Screening films with (0001) faces for a specified ionisation energy

To find a crystal with an ionisation energy of 6.798 eV, within 0.100 eV, among 11 films with (0001) faces, the candidates are calculated successively with HSE06@PBE in GPAW. Relaxation of the crystal structures was carried out in advance with PBEsol. Previous calculations supply the following values of the band gap for the candidates.

```
candidate      crystal structure                               film  band gap (eV)
Ga2O3(0001)                 R-3c                              9.0 Å           4.62
Ga2Se3(0001)              P6_122                             16.0 Å           1.88
Al5InO9(0001)                  –            13 Å, In at the surface           3.61
Si3Br(0001)                    –  10 Å, H-capped, Br at the surface           1.32
MgSnO3(0001)                 R-3                             14.1 Å           4.59
SiGe(0001)              P6_3/mmc                   12.8 Å, H-capped           1.54
Al2O3(0001)                    –             9 Å, Al at the surface           6.53
SnO2(0001)                P3_221                              6.3 Å           2.95
Si(0001)                P6_3/mmc                   15.8 Å, H-capped           1.23
Si3N4(0001)               P6_3/m                              4.4 Å           2.66
In2S3(0001)                 R-3c                              5.9 Å           2.28
```

Among films with (0001) faces, a larger band gap has in earlier results mostly gone together with a higher ionisation energy. The search draws on this tendency.

1. The search begins with Ga2Se3(0001), whose ionisation energy is calculated to be 6.347 eV.
2. Being too low, this value points to a crystal with a larger band gap. Si3N4(0001), with 2.66 eV, is calculated next and gives 6.737 eV.

The result matches the target of 6.798 eV, so this crystal is the one sought.